### The pressure at which Ti2Al5Co (P4/mmm) reaches a given maximum atomic spin moment

At what pressure does the maximum atomic spin moment of Ti2Al5Co (P4/mmm) come to 0.651 μB, within 0.006 μB? This is answered by calculations with PBEsol, carried out in SIESTA. Within this data set, results can only be looked up at 0, 1.5, 3 and 4.5 GPa.

Starting at 0 GPa, the calculation gives 0.731 μB.

The first run used a setting at one end of the available range, and its value came out too high. Only settings on one side of it remain, so the next run uses 3 GPa. It gives 0.648 μB.

This is within the tolerance, and the search ends after two runs.

An interpolation between the runs puts the setting for exactly 0.651 μB at about 2.89 GPa.